To find the crystal among 11 crystals of three elements whose maximum zone-centre phonon frequency without LO shift is 267 cm⁻¹, within 20 cm⁻¹, the candidates were calculated one by one with VASP 6.6.1 at the PBE level. For each of the candidates, the volume per atom had already been calculated previously, and the values are listed below.

| candidate | volume per atom (Å³) |
|---|---|
| SrPtAs (P6_3/mmc) | 24.281 |
| ZnCdSe2 (Pmc2_1) | 26.571 |
| Zn2CoAg (P4/mmm) | 13.972 |
| GaInSb2 (Pmc2_1) | 33.164 |
| VGaO4 (Cmmm) | 10.265 |
| ZrHfN2 (P4/nmm) | 11.899 |
| ScTaH2 (Pmmm) | 11.516 |
| HfTiN2 (Pmmn) | 10.691 |
| CaCuO2 (P4/mmm) | 12.098 |
| InCuTe2 (P3m1) | 31.276 |
| LuGaO3 (R32) | 11.883 |

Among crystals of three elements, previous results suggest that when the volume per atom is larger, the maximum zone-centre phonon frequency without LO shift is mostly lower, so this relation was used to select candidates. I started with LuGaO3, and its maximum zone-centre phonon frequency without LO shift comes out as 603 cm⁻¹. Since the result is too high, I chose a crystal with a larger volume per atom next, namely SrPtAs (24.281 Å³), and it gives 207 cm⁻¹. This is too low, so the next candidate should have a smaller volume per atom: Zn2CoAg, with a volume per atom of 13.972 Å³, which gives 227 cm⁻¹. The value is below the target, so the search moves to a candidate with a smaller volume per atom. This is CaCuO2, whose volume per atom is 12.098 Å³, and it gives 568 cm⁻¹. This brings the search to an end without a result. The computed values and the rule behind the search point to a volume per atom from 12.098 Å³ to 13.972 Å³ for the crystal we want, and the list of untried candidates contains nothing in that window. The closest we came was Zn2CoAg, at 227 cm⁻¹.